The task is to find, among 11 crystals of space group Imm2, a crystal whose formation energy is -0.456 eV/atom within 0.100 eV/atom. Calculations with PBEsol in CP2K 2026.2 treat one candidate after another.

The table lists the mean nearest-neighbour distance of every candidate, taken from earlier calculations.

| candidate | mean nearest-neighbour distance (Å) |
|---|---|
| WMo2TeO12 | 1.859 |
| Si3GeSn2 | 2.492 |
| GeSn2Pb3 | 2.865 |
| ZrHfTi2O8 | 1.967 |
| NaNO2 | 1.577 |
| Si2SnPbC2 | 2.096 |
| RbLiGe2 | 2.717 |
| ZnCd2SeS2 | 2.418 |
| SiGeSn2O8 | 1.872 |
| TiSi2GeO8 | 1.800 |
| AlNiCu | 2.489 |

Among crystals of space group Imm2, a larger mean nearest-neighbour distance has mostly gone with a higher formation energy in earlier results, and the search uses this.

For RbLiGe2, calculated first, the result is 0.173 eV/atom. This is too high, so a crystal with a smaller mean nearest-neighbour distance is next: Si3GeSn2, with 2.492 Å. It gives 0.135 eV/atom. Too high. The next candidate should have a smaller mean nearest-neighbour distance, so we take ZnCd2SeS2 (2.418 Å). Its result is -0.668 eV/atom. The result is below the target. We turn to AlNiCu, whose mean nearest-neighbour distance is larger at 2.489 Å, and obtain -0.340 eV/atom. No crystal meeting the condition was found in four runs. Taken together with the guiding rule, the results narrow the wanted mean nearest-neighbour distance to the interval between 2.418 Å and 2.489 Å. The untried candidates all lie outside it, so the search ends. The closest value obtained was -0.340 eV/atom, for AlNiCu.